I look for the biaxial strain in the (001) plane that gives YInAg4 (F-43m) a density of 9.46 g/cm³, within 0.01 g/cm³. Method: LDA, run in VASP. Runs are possible at -1.5, -1, -0.5 and 0 % only.

I start at 0 %. It gives 9.38 g/cm³. So far the result is too low. I know that stretching a crystal usually lowers its density. That points to −0.5 %, and there I got 9.42 g/cm³.

A linear estimate gives about −1.00 %. I take −1 %, the nearest setting, and get 9.46 g/cm³. That is within the tolerance, so I stop here.